We ask at which biaxial strain in the (0001) plane the density of Au5Sn (R32) reaches 16.23 g/cm³, within 0.01 g/cm³. PET-OMat-S calculations in UPET answer this. Calculations are available only at -1.5, -0.75, 0, +0.75 and +1.5 %.

A first run at 0 % yields 16.16 g/cm³.
Because stretching a crystal usually lowers its density, a result that is too low points to -0.75 %. That setting gives 16.23 g/cm³.
The result lies within the tolerance. The search ends after two runs.